Among 11 crystals that contain hafnium, I searched for one with a mean nearest-neighbour distance of 2.90 Å, within 0.03 Å. The calculations used MACE-MPA-0 in MACE, one candidate per run.

Below is the mean atomic mass of each candidate, known before the search.

| candidate | structure | mean atomic mass (u) |
|---|---|---|
| Sr2ZrHfO6 | Pmna | 54 |
| HfGe | rock salt | 126 |
| Hf3VCN3 | I4mm | 80 |
| HfNb4C5 | R-3m | 61 |
| Hf2SnPbO6 | P4/mmm | 78 |
| HfTi2 | C2/m | 91 |
| Hf5CrN6 | P4/mmm | 86 |
| HfAl | Pmma | 103 |
| HfTiO4 | R-3m | 48 |
| ScHf2Nb | Pmm2 | 124 |
| HfVAl2Sb2 | F222 | 88 |

The choice was guided by earlier results for crystals that contain hafnium. In those, a higher mean atomic mass mostly came with a larger mean nearest-neighbour distance.

1. HfTiO4 came first. Its mean nearest-neighbour distance is 2.11 Å.
2. The result is below the target. I moved to a crystal with a higher mean atomic mass, HfAl with 103 u. It comes out at 2.91 Å.

That settles it, after two runs in total.